Calculations with PBE+D3(BJ) in Quantum ESPRESSO are used to determine the pressure at which AlB3P2N2 (P3m1) has a volume per atom of 9.66 Å³, within 0.01 Å³. Because the runs were restricted to 0, 0.5, 1 and 1.5 GPa, intermediate settings are not considered here.

A first calculation is made at 1 GPa and gives 9.62 Å³. Given that pressure lowers the volume per atom, and that the present value is too low, the setting 0 GPa follows. Its result is 9.71 Å³. A straight line through the last two runs reaches the target at about 0.56 GPa. The nearest available setting is 0.5 GPa, which gives 9.67 Å³. This lies within the tolerance, and the search ends.